Among 9 films that contain lanthanum, we look for a work function of 3.002 eV. A deviation of up to 0.070 eV is accepted. Candidates are calculated one by one with PBE, using VASP 6.6.1. Here is the mean nearest-neighbour distance for each candidate, taken from earlier calculations.

| candidate | crystal structure | film | mean nearest-neighbour distance (Å) |
|---|---|---|---|
| NaLa2Tl3(110) | – | 8 Å, La at the surface | 3.33 |
| LaMn2Si2(101) | I4/mmm | 3.8 Å | 2.50 |
| LaSe(001) | rock salt | 18.3 Å | 2.99 |
| LaMn2Ge2(101) | I4/mmm | 3.8 Å | 2.56 |
| LaSi(010) | Pnma | 6.0 Å | 2.77 |
| LaY(10-10) | R-3m | 4.2 Å | 3.48 |
| La2CdSi(010) | Amm2 | 4.5 Å | 2.88 |
| LaSi2(100) | I4_1/amd | 4.3 Å | 2.57 |
| LaIrSi3(100) | I4mm | 6.4 Å | 2.54 |

Among films that contain lanthanum, earlier results link mean nearest-neighbour distance and work function: those with a larger mean nearest-neighbour distance mostly have a smaller work function. This helps us pick. The search begins with LaIrSi3(100), which gives 3.967 eV. The result is above the target. Next: a crystal with a larger mean nearest-neighbour distance, namely LaSe(001) (2.99 Å). Result: 2.407 eV. A straight line through the last two results reaches the target at a mean nearest-neighbour distance near 2.82 Å. The closest candidate still left is LaSi(010) (2.77 Å), which gives 3.001 eV. This is the crystal we wanted. It took three runs.